At which biaxial strain in the (0001) plane does the volume per atom of Al3AsPN (P3m1) come to 18.13 Å³, within 0.04 Å³? To answer this, PBEsol calculations are run in GPAW at several settings. Runs are available only at the following settings: -1, 0, +1 and +2 %.

The search starts at 0 %, where the result is 17.62 Å³. A result that is too low can be corrected with a known relation, namely that stretching a crystal usually gives it more volume. Following it, the search continues at +2 %, which gives 18.14 Å³. With this result inside the tolerance, the workflow stops, having used two runs in total. An interpolation between the runs puts the point of exactly 18.13 Å³ at about +1.96 %.